**Looking for the right formation energy among crystals that contain magnesium**

Which of these 11 crystals that contain magnesium has a formation energy of -2.396 eV/atom, within 0.080 eV/atom? We find out by calculating formation energy for one candidate after another with AM05 in SIESTA 5.4.2.

We already have the mean atomic mass for every candidate, listed below.

```
candidate            mean atomic mass (u)
MgPd3 (Cu3Au type)                   85.9
Mg2Zn2SiSnO8 (Imm2)                  32.4
Mg4SbNCl2 (I-4m2)                    38.0
Mg4ZnSnO6 (P-3m1)                    31.4
MgCd3O4 (P3m1)                       53.2
Mg2HfGeO6 (R3)                       39.6
Mg2SiGeO6 (Cm)                       24.5
MgZn3O4 (Amm2)                       35.6
MgV2O6 (C2/m)                        24.7
MgTi2O5 (Cmcm)                       25.0
Mg4Al6SO12 (I-43m)                   21.0
```

So to pick the next candidate, we lean on what earlier results show for crystals that contain magnesium: those with a higher mean atomic mass mostly have a higher formation energy.

1. We begin with MgCd3O4 and get a formation energy of -1.393 eV/atom.
2. Since the result is above the target, we pick Mg4ZnSnO6 with its lower mean atomic mass of 31.4 u. That gives -2.147 eV/atom.
3. A linear estimate from the last two runs points to a mean atomic mass of around 24.2 u. So next is Mg2SiGeO6, at 24.5 u, and the result is -2.394 eV/atom.

This crystal fits, and the search ends after three runs.